## Finding a crystal with a given density among crystals of three elements

The question was which of 12 crystals of three elements had a density of 3.500 g/cm³, within 0.300 g/cm³. We calculated the density one candidate at a time, with r2SCAN in VASP 6.6.1. The mean atomic mass of every candidate was already known and was listed as follows.

```
candidate  structure  mean atomic mass (u)
Ni2AuSn        F-43m                   108
Y2Sc3N5         Immm                    38
BaAlGa         P-6m2                    78
Si3Ge2Sn        Imm2                    58
K3LaCl6        Fm-3m                    47
TaVS5           I4mm                    56
Pd3Bi2Se2       C2/m                   128
Co2As2O7        C2/m                    35
NiPd5Ge3        Amm2                    90
K2SeBr6        Fm-3m                    71
Ge4Te3Se        C2/m                    94
Li7NbAs4        C2/c                    37
```

Among crystals of three elements, earlier results showed a higher mean atomic mass mostly going with a higher density, and that guided which candidate we picked. Our first calculation was for Ge4Te3Se and gave a density of 6.132 g/cm³. It was too high, so we went for a crystal with a lower mean atomic mass. That was K2SeBr6, at 71 u, and it came out at 3.668 g/cm³. That result met the target, and we were done after two runs.